Take 14 films that contain nitrogen. We're looking for an ionisation energy of 6.9 eV, to within 0.1 eV. We compute one candidate at a time, with PBE0@PBE in GPAW. Before these runs, the structures had already been relaxed, using PBEsol.

The table below shows the band gap for each candidate. We have these from earlier calculations.

```
candidate	crystal structure	film	band gap (eV)
CsCSN(100)	Pnma	7.9 Å	5.8
Si2N2O(110)	Cmc2_1	4.7 Å	5.6
YAlN2(11-20)	P3m1	6.9 Å	3.6
Li3AgHN(001)	–	10 Å, Ag at the surface	2.8
GaInN2(010)	Cm	8.4 Å	2.4
AlBN2(100)	Pmn2_1	7.1 Å	4.8
BaCSNCl(010)	P2_1/m	4.6 Å	6.1
GaAlN2(110)	P4/mmm	10.3 Å	2.6
In2BN3(110)	–	11 Å, B at the surface	1.4
MgGeN2(11-20)	P3m1	12.8 Å	2.6
Li4HN(001)	–	10 Å, Li at the surface	2.6
AlGa2N3(11-20)	P3m1	7.9 Å	3.7
RbC2N3(100)	–	9 Å, N at the surface	6.4
GaAl3N4(100)	Pmn2_1	7.8 Å	4.5
```

Earlier results for films that contain nitrogen show a pattern. Those with a larger band gap mostly have a higher ionisation energy. We use that to pick the next candidate. Let's begin with Li3AgHN(001). We get 5.9 eV. Too low. So next we want a larger band gap. That's AlGa2N3(11-20), at 3.7 eV. It gives 6.9 eV. That matches 6.9 eV. This is the one. It took two runs.